Selecting one of the crystals of four elements by its effective electron mass

PW91 calculations in SIESTA 5.4.2 are run on 12 crystals of four elements, one at a time, until one shows an effective electron mass of 0.675 mₑ within 0.030 mₑ. The calculations start from structures that had already been relaxed with r2SCAN. Earlier calculations give the band gap of each candidate:

```
candidate    structure  band gap (eV)
KScZr2O6          Amm2          3.333
Rb2CdSe2O6        R-3m          3.777
ZrHfSn2S8         C2/m          0.297
ZrHf3Sn4S16       P2/m          0.307
ScGaInN3          I4mm          0.857
Na2CdSe2O6        R-3m          3.660
KScSn2O6          Amm2          1.113
Ba3HfTi2O9        Pmm2          2.143
Tl2CdSe2O6        R-3m          3.018
YScInN3           I4mm          0.628
Cs2CdSe2O6        R-3m          3.664
KNaH4N2             Pm          1.897
```

Earlier calculations on crystals of four elements show band gaps and effective electron masses rising mostly together: a larger band gap tends to come with a larger effective electron mass. The search relies on this.

The first calculation, for KScZr2O6, gives an effective electron mass of 1.520 mₑ. The value is too high. Moving to a smaller band gap, we take ZrHf3Sn4S16, whose band gap is 0.307 eV, and obtain 0.191 mₑ. The last two results, joined by a straight line, point to a band gap of roughly 1.409 eV. Among those left, KScSn2O6 is closest at 1.113 eV, and its result is 0.224 mₑ. This is too low, so the next candidate has a larger band gap: Tl2CdSe2O6, at 3.018 eV. It gives 0.850 mₑ. A linear estimate from the last two results places the target near a band gap of 2.485 eV. The closest candidate left is Ba3HfTi2O9, at 2.143 eV, which yields 0.757 mₑ. To bring the value down, the next choice has a smaller band gap: KNaH4N2, with 1.897 eV, giving 0.442 mₑ. No untried candidate has a band gap between 1.897 eV and 2.143 eV, which is where the results and the search rule place the wanted crystal. The search therefore stops here. Of all results, the one for Ba3HfTi2O9 came closest, with 0.757 mₑ.